**The phonon-limited electron mobility at 300 K in the strained plane of MgZnO2 (P-4m2) and the biaxial strain in the (100) plane needed to hit the target**

To see where the phonon-limited electron mobility at 300 K in the strained plane of MgZnO2 (P-4m2) comes to 209 cm²/(V s) within 2 cm²/(V s), I varied the biaxial strain in the (100) plane and calculated each case with PBEsol in Quantum ESPRESSO 7.5. For the mobility, the bands were fitted to HSE06 in VASP, and the electron–phonon couplings come from a GGA in Quantum ESPRESSO. I can't choose the setting freely. The runs can be done at -2, -1, 0, +1 and +2 % and at no other values.

My first run, at 0 %, gave 191 cm²/(V s). The result fell short of the target. I needed a second point to find the direction, so I tried -1 %. That gave 179 cm²/(V s). This made things worse, so I went the other way, to +1 %, and found 199 cm²/(V s). The last two runs, joined by a straight line, point to about +2.0 %. I went with +2 %, the closest I could do, which gave 209 cm²/(V s). Close enough to the target, so I stopped here.